Search over pressure for a target change in volume per atom of LiAgSb2F12 (R-3m)

The question addressed is at which pressure the change in volume per atom of LiAgSb2F12 (R-3m) reaches −13.4 %, within 0.5 %. This is answered by PET-MAD-S 1.6 calculations in UPET 0.3.1. Calculations can be carried out only at the following settings: 2.5, 5, 7.5 and 10 GPa.

A first run was made at 2.5 GPa, giving −6.3 %. The first run was made at an end of the available range, and the value obtained was too high. Only settings on one side therefore remain, and 5 GPa is used next. A value of −10.4 % is obtained. According to a straight line through the last two points, the target lies at about 6.8 GPa. A run at the nearest setting, 7.5 GPa, yielded −13.4 %. The tolerance is met, so the search is ended here.